# The minimum direct gap of SiGe2SnO8 (Immm) as a function of strain along [001] under uniaxial stress

We ask at which strain along [001] under uniaxial stress the minimum direct gap of SiGe2SnO8 (Immm) reaches 1.689 eV, within 0.005 eV, and answer with PBE+D3 calculations in SIESTA. We take the crystal structures as relaxed with PBEsol and do not relax them again. Runs are available at 0, +1.5, +3 and +4.5 % and at no other setting.

At +1.5 %, the first calculation yields 1.726 eV. This is too high, and one run does not show which way to go, so we try +4.5 % next. It gives 1.656 eV.

The linear estimate from the last two runs points to about +3.1 %, so we run at +3 %, the closest available setting. It yields 1.690 eV. With this the search reaches 1.689 eV within the tolerance and stops.